Which of 13 crystals that contain boron has a band gap of 0.637 eV, within 0.050 eV, is determined with LDA in FLEUR, the band gap being calculated for one candidate at a time. Relaxation of the structures had been carried out beforehand with r2SCAN.

For every candidate, the mean atomic mass is already available, as listed below.

| candidate | mean atomic mass (u) |
|---|---|
| BN (rock salt) | 12.41 |
| ZrHfB2 (P4/mmm) | 72.83 |
| ScIn2BN4 (C2/m) | 42.68 |
| VCrB2 (Amm2) | 31.14 |
| B2SbAs (P-4m2) | 54.58 |
| TaB2 (I4_1/amd) | 67.52 |
| B4SbAsP2 (Pmm2) | 37.73 |
| Mn2B (I4/mcm) | 40.23 |
| V5SiB2 (I4/mcm) | 38.05 |
| LiBC (P6_3/mmc) | 9.92 |
| B2PN (R3m) | 16.65 |
| B2AsP (P-4m2) | 31.88 |
| LiBS2 (I-42d) | 20.47 |

The choice is guided by earlier results for crystals that contain boron, in which those with a higher mean atomic mass mostly have a smaller band gap.

A band gap of 0.000 eV is obtained for the first candidate, Mn2B. The value lies below the target. The next candidate, LiBS2, has a lower mean atomic mass (20.47 u) and yields 2.258 eV. The last two results, joined by a straight line, suggest a mean atomic mass of about 34.66 u. Among those left, B2AsP (31.88 u) is closest, and it gives 0.942 eV. From a linear estimate through the last two results, the target corresponds to a mean atomic mass of about 34.52 u. The closest remaining candidate is B4SbAsP2, with 37.73 u, which yields 0.646 eV. The target value of 0.637 eV is reached with this crystal, after four runs in total.